Problem: find the biaxial strain in the (010) plane at which the strain normal to the plane of Mn2FeNi4Pt (Pmm2) reaches -3.806 % within 0.400 %. The strain normal to the plane is calculated with PBEsol in VASP. Runs can be performed at -3, -1.5, +1.5 and +3 %, and at no other setting.

Starting at +1.5 %, the result is -1.781 %. Present result: too high. Relevant relation: a crystal that is stretched in a plane usually gets thinner across it. Next setting: +3 %. Result at +3 %: -3.609 %. The deviation from -3.806 % is within the tolerance. The search is complete after two runs.